Finding a crystal of a chosen band gap among crystals that contain aluminium

Which of 13 crystals that contain aluminium has a band gap of 2.323 eV, within 0.100 eV? Candidates are calculated one after another with r2SCAN, run in the unnamed plane-wave code.

Values of mean nearest-neighbour distance from earlier calculations are given for each candidate in the table below.

| candidate | structure | mean nearest-neighbour distance (Å) |
|---|---|---|
| ScAl2GaN4 | Pm | 1.916 |
| TiAl2Ru3 | P4/mmm | 2.604 |
| Li2AlInSeS3 | P1 | 2.349 |
| Mn3AlPt4 | Im-3m | 2.685 |
| ScAlIn4As4N2 | P3m1 | 2.317 |
| AlGaInP3 | Imm2 | 2.404 |
| LaYAl6 | P-6m2 | 2.848 |
| AlGa4Sb3AsP | P1 | 2.498 |
| Sc2AlGa | P4/mmm | 2.907 |
| CaAlNO | Pmc2_1 | 1.939 |
| ScAlGa4In2S12 | P1 | 2.366 |
| YAlGa6N8 | C2/m | 2.041 |
| Ti2AlPd2P | R3m | 2.527 |

Earlier results for crystals that contain aluminium show that those with a larger mean nearest-neighbour distance mostly have a smaller band gap. This was used to guide the choice.

First candidate: ScAl2GaN4. Result: 3.724 eV.

Too high. Next comes ScAlIn4As4N2, whose mean nearest-neighbour distance is larger (2.317 Å). Result: 0.000 eV.

A linear estimate from the last two results places the target near a mean nearest-neighbour distance of 2.067 Å. The closest remaining candidate, YAlGa6N8 at 2.041 Å, gives 0.587 eV.

To bring the result up, CaAlNO is calculated next, with a smaller mean nearest-neighbour distance of 1.939 Å. It gives 2.294 eV.

With this, a crystal matching the target of 2.323 eV is identified. The search ends here.